The biaxial strain in the (0001) plane is varied until the volume per atom of AlF3 (R-3c) lies within 0.040 Å³ of 11.569 Å³. The volume per atom is obtained with PET-OMat-S in UPET. Only the settings -3, -1.5, 0 and +1.5 % are available for calculation.

A first calculation at −3 % gives 11.013 Å³. The last result was too low. The relevant physical fact is that stretching a crystal usually gives it more volume. Accordingly, −1.5 % was chosen next. This run gave 11.292 Å³. Drawing a straight line through the last two runs gives about 0.0 %. At 0 %, the nearest available setting, the result is 11.574 Å³. The target is met within the tolerance. The search ends with this run.